Pressure as a control parameter for the mean nearest-neighbour distance of MgSnTe2 (P-6m2)

The mean nearest-neighbour distance of MgSnTe2 (P-6m2) was calculated with VASP at the rev-vdW-DF2 level for several values of the pressure, until a value of 2.820 Å was reached within 0.005 Å. No runs are possible at settings other than 0, 1, 2 and 4 GPa.

At 0 GPa, a value of 2.850 Å was obtained. The value obtained so far was too high. Since pressure usually brings the atoms closer together, the search moved to 2 GPa, which gave 2.793 Å. A straight line through the last two runs reaches the target at about 1.1 GPa. The nearest available setting, 1 GPa, gave 2.817 Å. The deviation from the target of 2.820 Å is smaller than the tolerance, and the search was stopped at this point.